Dependence of the mean nearest-neighbour distance of SiPbP2 (P3m1) on pressure

At which pressure does SiPbP2 (P3m1) attain a mean nearest-neighbour distance of 2.298 Å, within 0.002 Å? The question was addressed by a series of LDA calculations in VASP. No settings other than 0, 2, 4 and 8 GPa are accessible in the calculations.

An initial calculation at 0 GPa resulted in 2.339 Å.

It is known that pressure usually brings the atoms closer together. Because the current value is too high, 4 GPa was chosen next, and it yielded 2.314 Å.

From a straight line through the last two points, the target is expected at approximately 6.6 GPa, so the nearest available setting, 8 GPa, was used next, giving 2.297 Å.

The target of 2.298 Å is thereby met within the tolerance, and the search was stopped.